## Tuning the uniaxial stress of KCdSb (P4/nmm) by strain along [110] under uniaxial stress

At which strain along [110] under uniaxial stress does the uniaxial stress of KCdSb (P4/nmm) reach -0.30 GPa, within 0.03 GPa? Calculations with SevenNet-0+D3(BJ) in SevenNet 0.13.0 answer this. Runs are possible only at the following settings: -1.5, -0.75, +0.75 and +1.5 %.

Starting at +0.75 % gives 0.14 GPa. The current value is too high. It is known that more stretching needs more tensile stress. The next setting is therefore -1.5 %, giving -0.31 GPa. This is within the tolerance. The search is complete after two runs. Between the runs, -0.30 GPa is reached at about -1.450 % by interpolation.